Problem: find a crystal among 11 crystals that contain tin with a band gap of 2.051 eV, within 0.070 eV. Method: calculate the band gap with PBE+D2 in Quantum ESPRESSO 7.5, candidate by candidate. The crystal structures were relaxed beforehand with PBE. The following table gives the known mean atomic mass for each candidate.

```json
[
  {"candidate": "SnO2 (rutile)", "mean atomic mass (u)": 50.24},
  {"candidate": "Ge3Sn3N8 (Pm)", "mean atomic mass (u)": 49.01},
  {"candidate": "GeSnO3 (Amm2)", "mean atomic mass (u)": 47.87},
  {"candidate": "Si4SnC5 (P3m1)", "mean atomic mass (u)": 29.11},
  {"candidate": "SnO2 (Pa-3)", "mean atomic mass (u)": 50.24},
  {"candidate": "CaSnB2O6 (R-3)", "mean atomic mass (u)": 27.64},
  {"candidate": "SiGe3Sn2N8 (Pm)", "mean atomic mass (u)": 42.53},
  {"candidate": "SiSn (zinc blende)", "mean atomic mass (u)": 73.40},
  {"candidate": "Si2Ge3SnN8 (Pm)", "mean atomic mass (u)": 36.06},
  {"candidate": "Si3Sn (R3m)", "mean atomic mass (u)": 50.74},
  {"candidate": "V3Sn (Pm-3n)", "mean atomic mass (u)": 67.88}
]
```

Among crystals that contain tin, a higher mean atomic mass mostly goes with a smaller band gap, according to earlier results. We use this to choose the next candidate.

The first candidate is V3Sn, with a band gap of 0.000 eV. Too low. A lower mean atomic mass should help, so the next candidate is SiGe3Sn2N8, with a mean atomic mass of 42.53 u. It gives 1.262 eV. This is too low, so the next candidate should have a lower mean atomic mass: Si2Ge3SnN8, with 36.06 u. It gives 2.032 eV. Its value matches the target of 2.051 eV within the tolerance, and the search stops after three runs.